For SiC (P6_3mc), we look for the biaxial strain in the (0001) plane that brings the volume per atom to 9.903 Å³, within 0.030 Å³. Each run uses Vashishta in LAMMPS 22 Jul 2025. The runs are limited to -4.5, -3, -1.5 and 0 %, and nothing in between.

Running first at 0 %, we get 10.294 Å³. Right now we are too high. Here the physics helps: stretching a crystal usually gives it more volume. That points us to −1.5 %, which gives 10.089 Å³. A straight line through our last two results says about −2.9 %. We pick −3 %, the setting nearest to it, and get 9.884 Å³. We are within the tolerance now, so we can stop. In total it takes three runs.